Search for the pressure that brings the lattice parameter c of WMoO6 (I4/mmm) to 15.354 Å, within 0.009 Å. The values are calculated with MACE-MPA-0 in MACE. Runs can be made only at 0, 2.5, 5 and 7.5 GPa. Settings in between cannot be run.

A first calculation at 7.5 GPa yields 15.242 Å. Because pressure usually shortens the lattice parameters and the current value is too low, the next setting to try is 5 GPa. This yields 15.300 Å. By a linear estimate the target lies near 2.7 GPa. The nearest setting available is 2.5 GPa. Result: 15.360 Å. The value 15.360 Å at 2.5 GPa is within tolerance. The search ends after three runs.